Search among films with (110) faces for a target electron affinity

The task is to find which of 15 films with (110) faces has an electron affinity of 4.50 eV, within 0.10 eV. The electron affinity is calculated for one candidate at a time, with PBE in GPAW. The following table gives the band gap of each candidate. The values come from earlier calculations.

| candidate | crystal structure | film | band gap (eV) |
|---|---|---|---|
| SiGe(110) | zinc blende | 13.9 Å, H-capped | 0.96 |
| SnO2(110) | I-42d | 10.3 Å | 1.74 |
| BaS(110) | rock salt | 6.8 Å | 1.18 |
| NaC(110) | I4_1/acd | 12.0 Å | 3.23 |
| Mg2SO(110) | P4/mmm | 9.7 Å | 3.10 |
| Pb5TeS4(110) | C2/m | 8.2 Å | 1.13 |
| NaCl(110) | rock salt | 14.1 Å | 4.31 |
| CaO(110) | rock salt | 13.7 Å | 2.22 |
| ZnGeAs2(110) | I-42d | 6.1 Å | 0.17 |
| Mg2ZnCdO4(110) | P4mm | 6.6 Å | 1.13 |
| ZnSiP2(110) | I-42d | 5.7 Å | 0.34 |
| BaTe(110) | rock salt | 17.5 Å | 1.32 |
| ZnS(110) | zinc blende | 15.4 Å | 2.22 |
| CdPdO2(110) | Pmna | 7.0 Å | 0.41 |
| CdS(110) | zinc blende | 4.2 Å | 2.07 |

Among films with (110) faces, a larger band gap mostly goes with a smaller electron affinity. The search uses this to pick candidates.

The first run is for Mg2SO(110). It gives 2.61 eV. The result is too low. So the search turns to a smaller band gap. The choice is BaTe(110), at 1.32 eV. Its result is 2.62 eV. The value is below the target. The next candidate should have a smaller band gap. ZnSiP2(110) has 0.34 eV, and it gives 5.15 eV. A straight line through the last two results puts the target at a band gap of about 0.59 eV. Among the remaining candidates, CdPdO2(110) comes nearest, at 0.41 eV. It gives 4.80 eV. The value is above the target. The next candidate should have a larger band gap. SiGe(110) has 0.96 eV, and it gives 3.53 eV. The band gap of the wanted crystal is expected between 0.41 eV and 0.96 eV. This follows from the results so far and the rule used in the search. No untried candidate falls between these values. The search closes after five runs. The nearest result is that of CdPdO2(110), at 4.80 eV.